**Adjusting the pressure to reach a wanted density in Y (hcp)**

Exercise: find the pressure for which the density of Y (hcp) equals 4.94 g/cm³ to within 0.02 g/cm³. We use PBEsol, as implemented in VASP 6.6.1. Runs are possible only at the settings 0, 1, 2 and 4 GPa.

Step 1: run at 0 GPa. The value is 4.72 g/cm³.

Physics helps here: pressure raises the density. The current value is too low. So we move to 1 GPa. Its result is 4.83 g/cm³.

From the last two points, a straight line predicts the target at roughly 2.0 GPa. We choose 2 GPa, which is closest. The result is 4.94 g/cm³.

The value matches the target within the tolerance. The search is complete after three runs.